## The minimum direct gap across crystals that contain oxygen: finding a match

In this exercise we look among 14 crystals that contain oxygen for one with a minimum direct gap of 3.061 eV, within 0.100 eV. The minimum direct gap is calculated for one candidate at a time with PBE in VASP 6.6.1. The structures entering these calculations come from an earlier relaxation with PBEsol. Below you find the mean atomic mass of each candidate, taken as known before the search starts.

```
candidate           mean atomic mass (u)
Na2HgO2 (I4/mmm)                      56
PbZrO3 (I4/m)                         69
Ba2TaInO6 (P4/mmm)                    67
HfTiSiSnO8 (I-4m2)                    42
HfSiO4 (P2_1)                         45
K2Si2O5 (I4_1/a)                      24
Al2O3 (R-3)                           20
Ba2TiPbO6 (Amm2)                      63
ZrTiO4 (P-3m1)                        34
La2MgO4 (I4/mmm)                      52
Sr2ZrPbO6 (Pmm2)                      57
HfTiO4 (P-3m1)                        48
Hf3CO8 (R3m)                          56
TiSiO4 (P-3m1)                        23
```

We can guide the search with a trend seen in earlier results for crystals that contain oxygen: where the mean atomic mass is higher, the minimum direct gap is mostly smaller.

1. The first candidate is HfTiO4, and the calculation gives 3.527 eV.
2. Too high. A crystal with a higher mean atomic mass should bring us closer, so we try La2MgO4 with 52 u, which gives 3.073 eV.

This is the crystal we wanted, found after two runs.